### Candidate crystals of three elements for a prescribed band gap

The question is which of 15 crystals of three elements has a band gap of 1.208 eV, to within 0.200 eV. Candidates are calculated one after the other with HSE06@PBE in GPAW 26.7.0. Before these calculations, all structures had been relaxed with PBEsol. The mean atomic mass is already known for every candidate. The table below lists it.

| candidate | mean atomic mass (u) |
|---|---|
| Cd4TeSe3 (P-43m) | 101.8 |
| Si3Ge2Sn (Imm2) | 58.0 |
| NaLi2O3 (Amm2) | 14.1 |
| Mg6SO5 (P2/m) | 21.5 |
| PtSn3Se8 (R-3m) | 98.6 |
| SrSnO3 (cubic perovskite) | 50.9 |
| Al3InO6 (R3) | 29.2 |
| SrZrO3 (P4/mbm) | 45.4 |
| Ga2InP3 (Cm) | 57.9 |
| SrMoO4 (I4_1/a) | 41.3 |
| MgZn2O3 (P6_3mc) | 33.8 |
| SrPbF4 (P4/mmm) | 61.8 |
| CsLuS2 (R-3m) | 93.0 |
| Ga3InAs4 (Pmm2) | 78.0 |
| SiGeO4 (P-6m2) | 27.5 |

Earlier results for crystals of three elements show that the mean atomic mass and the band gap mostly move in opposite directions. This trend guides the choice of candidates.

1. The search starts with Al3InO6, which gives 5.479 eV.
2. The value exceeds the target, so the search moves to a higher mean atomic mass. The next candidate, CsLuS2, has 93.0 u. It yields 3.005 eV.
3. The target lies below this value. The next crystal should have a higher mean atomic mass, and Cd4TeSe3, at 101.8 u, is chosen. Its result is 1.282 eV.

This crystal is therefore the one sought, and the search ends.